Finding the pressure that gives Na2S (antifluorite) a wanted minimum direct gap

The task is to find the pressure at which the minimum direct gap of Na2S (antifluorite) reaches 2.5 eV, within 0.1 eV. We answer it with PBE calculations in CP2K. Calculations are available only at 0, 2, 4 and 8 GPa, so the answer has to be chosen from among these settings.

The first run, at 0 GPa, gives 2.3 eV. We started at one end of the available settings, and the value there is too low. Only the settings on the opposite side can help, so the next run uses 2 GPa and yields 2.5 eV. That is close enough to the target, and the search is complete after two runs.